The search covers 14 crystals of space group P6_3/mmc, with the goal of a c-axis product of resistivity and mean free path of 21.10 ×10⁻¹⁶ Ω m² within 1.00 ×10⁻¹⁶ Ω m². One candidate at a time is calculated with r2SCAN, run in the unnamed code.

The volume per atom of each candidate is already known from earlier calculations and is listed in the table below.

| candidate | volume per atom (Å³) |
|---|---|
| OsB2 | 9.0 |
| Pt | 15.3 |
| Au | 17.6 |
| Pd | 14.9 |
| Hf2S | 19.4 |
| Ti2S | 16.1 |
| RuB2 | 8.9 |
| Zr2S | 20.4 |
| SrPdAs | 23.7 |
| ReB2 | 9.1 |
| Rh | 13.7 |
| IrB2 | 9.5 |
| La | 37.3 |
| Ga2Re | 16.0 |

Previous work on crystals of space group P6_3/mmc indicates that a larger volume per atom usually accompanies a larger c-axis product of resistivity and mean free path. This relation helps decide which candidate to try next. We begin with IrB2, for which the calculation gives 5.50 ×10⁻¹⁶ Ω m². As the result falls short of the target, we turn to a crystal with a larger volume per atom, namely Ti2S (16.1 Å³), which yields 30.00 ×10⁻¹⁶ Ω m². A straight line through the last two results puts the target at a volume per atom of about 13.7 Å³. Of the crystals left, Rh comes nearest (13.7 Å³), and it gives 3.51 ×10⁻¹⁶ Ω m². Joining the last two results with a straight line points to a volume per atom of about 15.3 Å³. Among those still untried, Pt (15.3 Å³) is nearest, and its result is 9.50 ×10⁻¹⁶ Ω m². The result lies below the target, so the next choice is Ga2Re, with a larger volume per atom of 16.0 Å³. This gives 20.83 ×10⁻¹⁶ Ω m². This crystal is therefore the one that was looked for, and the search ends here.